The aim of this part of the work was to locate the pressure for which the band gap of GeO2 (rutile) equals 2.2 eV within a tolerance of 0.1 eV. The calculations were carried out with PBEsol in VASP. Since runs are possible only at 0, 4, 8 and 12 GPa, the answer is restricted to these values.

Starting at 0 GPa, we obtain 1.6 eV.

With the first run at the edge of the range giving too low a value, the search could continue in one direction only, and the run at 8 GPa then gave 2.0 eV.

From a linear estimate through the previous two runs, the target should lie at about 12.0 GPa. The closest setting that can be used is 12 GPa, and it gives 2.2 eV.

The result is thus within the tolerance, and the search concluded after three runs in total.